### Finding the biaxial strain in the (0001) plane that gives SrCeO3 (P3m1) the band gap we want

So, for SrCeO3 (P3m1): which biaxial strain in the (0001) plane brings its band gap to 1.815 eV, to within 0.006 eV? We'll work it out with PBE+D3, using GPAW 26.7.0. We can only run it at 0, +0.8, +1.6 and +2.4 %, so those are the settings to pick from.

First try: 0 %, which gives 1.889 eV. Here the first run already used the outermost setting and landed too high. With only one side left to try, we take +1.6 %, and the result is 1.816 eV. This is close enough to 1.815 eV, within the tolerance, so the search is done after two runs.